**Crystals that contain potassium: looking for a given bulk modulus**

We are looking for a crystal among 16 crystals that contain potassium whose bulk modulus is 72.61 GPa, give or take 6.00 GPa. Each candidate is calculated separately with MACE-MPA-0 in MACE. For each candidate, the formation energy is known from previous calculations:

```json
[
  {"candidate": "KGdTe2", "structure": "R-3m", "formation energy (eV/atom)": -1.448},
  {"candidate": "KLaSn2O6", "structure": "Pmm2", "formation energy (eV/atom)": -2.270},
  {"candidate": "KSbO2", "structure": "R-3m", "formation energy (eV/atom)": -1.347},
  {"candidate": "KNa2AgO2", "structure": "I4mm", "formation energy (eV/atom)": -1.092},
  {"candidate": "K2NbRuO6", "structure": "Fm-3m", "formation energy (eV/atom)": -1.961},
  {"candidate": "K3Ta2NbO9", "structure": "P4/mmm", "formation energy (eV/atom)": -2.741},
  {"candidate": "RbKSb2O6", "structure": "P4/mmm", "formation energy (eV/atom)": -1.606},
  {"candidate": "KMgHBr2", "structure": "Pmmm", "formation energy (eV/atom)": -1.264},
  {"candidate": "KPbCl3", "structure": "cubic perovskite", "formation energy (eV/atom)": -1.537},
  {"candidate": "KNbSO2", "structure": "P4mm", "formation energy (eV/atom)": -2.037},
  {"candidate": "RbKTe3", "structure": "Cmc2_1", "formation energy (eV/atom)": -0.744},
  {"candidate": "KLiNb2O6", "structure": "R3", "formation energy (eV/atom)": -2.595},
  {"candidate": "K2BrCl", "structure": "P4/mmm", "formation energy (eV/atom)": -1.895},
  {"candidate": "KLaZr2O6", "structure": "Pmm2", "formation energy (eV/atom)": -3.305},
  {"candidate": "KNaSb2O6", "structure": "R3", "formation energy (eV/atom)": -1.778},
  {"candidate": "Cs2K3CuTeO2", "structure": "P-4m2", "formation energy (eV/atom)": -1.094}
]
```

Earlier results for crystals that contain potassium show that those with a higher formation energy mostly have a lower bulk modulus. We use this to guide the choice.

For KLaSn2O6, the first crystal we try, the result is 147.54 GPa. Since the result is too high, the next candidate should have a higher formation energy. We take KSbO2 (-1.347 eV/atom) and get 71.49 GPa. This crystal meets the target of 72.61 GPa within the tolerance, so we stop after two runs.